This entry tracks the search for the strain along [100] under uniaxial stress that brings the volume per atom of CoNi2Si6 (I4/mmm) to 12.718 Å³, within 0.008 Å³, using PET-OMAD-S calculations in UPET. We only have calculations at -1, 0, +1 and +2 %, so those are the settings to choose from.

The first run, at +1 %, gives 12.817 Å³. So far the result is too high. We know that stretching a crystal usually gives it more volume, so the search moves to -1 %. That run gives 12.718 Å³. That is within the tolerance, so the search stops here.